Finding a target band gap among crystals that contain yttrium

There are 16 crystals that contain yttrium to choose from, and the goal is a band gap of 3.17 eV within 0.20 eV. Candidates are calculated in turn with PBEsol in Quantum ESPRESSO. Here is the mean nearest-neighbour distance of each candidate, taken from earlier calculations:

```json
[
  {"candidate": "YTaO4 (P2_1)", "mean nearest-neighbour distance (Å)": 2.0357},
  {"candidate": "YScN2 (R-3m)", "mean nearest-neighbour distance (Å)": 2.3110},
  {"candidate": "Y2Sc2AlPN4 (Imm2)", "mean nearest-neighbour distance (Å)": 2.2053},
  {"candidate": "YScO3 (cubic perovskite)", "mean nearest-neighbour distance (Å)": 2.1482},
  {"candidate": "YAl4Ni3 (Im-3m)", "mean nearest-neighbour distance (Å)": 2.6742},
  {"candidate": "Y2CuO4 (I4/mmm)", "mean nearest-neighbour distance (Å)": 2.0917},
  {"candidate": "YIn3O6 (R3)", "mean nearest-neighbour distance (Å)": 2.1371},
  {"candidate": "YN (P4/nmm)", "mean nearest-neighbour distance (Å)": 2.2779},
  {"candidate": "Y2MgS4 (spinel)", "mean nearest-neighbour distance (Å)": 2.5474},
  {"candidate": "LaYBe2O5 (Cc)", "mean nearest-neighbour distance (Å)": 1.7738},
  {"candidate": "YAlIn2N4 (Pmm2)", "mean nearest-neighbour distance (Å)": 2.2201},
  {"candidate": "YAlAg2 (Heusler)", "mean nearest-neighbour distance (Å)": 2.9174},
  {"candidate": "YRu2Si2 (I4/mmm)", "mean nearest-neighbour distance (Å)": 2.5135},
  {"candidate": "LiYO2 (P2_1/c)", "mean nearest-neighbour distance (Å)": 1.9878},
  {"candidate": "Na3YIn2S6 (C2/m)", "mean nearest-neighbour distance (Å)": 2.6961},
  {"candidate": "Y2Sc2InN5 (C2/m)", "mean nearest-neighbour distance (Å)": 2.2723}
]
```

Earlier results for crystals that contain yttrium show that those with a larger mean nearest-neighbour distance mostly have a smaller band gap. That guides the choice of the next candidate.

For YScO3, the first candidate, the result is 2.35 eV. Too low. The next candidate is LiYO2, whose mean nearest-neighbour distance is smaller at 1.9878 Å, and it gives 4.22 eV. Drawing a straight line through the last two results gives a mean nearest-neighbour distance of roughly 2.0779 Å. The closest remaining match is Y2CuO4 at 2.0917 Å, with a result of 0.00 eV. A straight line through the last two results puts the target at a mean nearest-neighbour distance of about 2.0137 Å. Of the remaining candidates, YTaO4 comes closest with 2.0357 Å, and it gives 3.11 eV. With this result inside the tolerance, the search is complete after four runs.